Which of 13 single layers has an effective hole mass of 0.999 mₑ, within 0.100 mₑ? The effective hole mass is calculated with r2SCAN+rVV10 in VASP 6.6.1, one candidate at a time. Structural relaxation was done first, with r2SCAN+D3(BJ), and the calculations here were run on the resulting structures.

The table below collects the band gap for every candidate, as found in earlier calculations.

```
candidate	band gap (eV)
In2TeSe	1.801
MgZnI4	2.512
AgSbP2Se6	1.615
GaIn3Te4	1.695
Ga4SeS3	2.792
BiSb5Te7Se2	0.809
Mo4Se7S	1.588
CrGeTe3	0.682
Ga2SeS	2.661
InS	2.300
Hf2Sn2Se5S3	1.208
ZrHfSe4	0.849
PtSn2S6	1.733
```

Among single layers, a larger band gap has mostly gone with a larger effective hole mass in earlier results. The search uses this to pick candidates.

Candidate 1 is ZrHfSe4. The calculation gives 0.196 mₑ. Too low, so a larger band gap is wanted next. Hf2Sn2Se5S3, with 1.208 eV, gives 0.341 mₑ. The result is too low. We move to a crystal with a larger band gap, Mo4Se7S (1.588 eV), which gives 0.598 mₑ. A linear estimate through the last two points gives a band gap of about 2.181 eV. The remaining crystal closest to that is InS, at 2.300 eV. It comes out at 4.036 mₑ. A straight line through the last two results puts the target at a band gap of about 1.671 eV. Of the crystals left, GaIn3Te4 comes nearest, at 1.695 eV, and gives 3.151 mₑ. Too high, so a smaller band gap is wanted next. AgSbP2Se6, with 1.615 eV, gives 0.989 mₑ. So this crystal meets the target 0.999 mₑ, and no further candidates need to be checked.